The target is a density of 5.871 g/cm³ for ScAl2InN4 (Imma), with a tolerance of 0.070 g/cm³. We vary the share of Al replaced by Ga and compute each setting with PBEsol in VASP. We restrict the calculations to the settings 0, 25, 50, 75 and 100 %, since the setup admits no others.

The first run, at 0 %, gives 5.551 g/cm³.
The first run uses the outermost setting and returns a value that is too low, so every remaining candidate lies on one side of it. The next run uses 25 % and gives 5.910 g/cm³.
We accept 25 %, which gives 5.910 g/cm³ and thus meets the target after two runs.